The aim was to find the biaxial strain in the (100) plane that brings the mean nearest-neighbour distance of SiGe (Pmma) to 2.398 Å, within 0.003 Å. The calculations used PBE in GPAW. Only the settings -2.4, -1.2, 0, +1.2 and +2.4 % can be computed.

At 0 %, the first calculation gave 2.410 Å.

So far the result is too high. It is known that stretching a crystal usually moves its atoms apart. The search therefore moves to −2.4 %. There the value is 2.383 Å.

From the last two runs, a linear estimate puts the target at about −1.1 %. The run at the nearest setting, −1.2 %, yielded 2.396 Å.

This lies within the tolerance of the target value. No further runs are needed.

The table that follows reports each run in the order of calculation.

```
strain (%),mean nearest-neighbour distance (Å)
0,2.410
-2.4,2.383
-1.2,2.396
```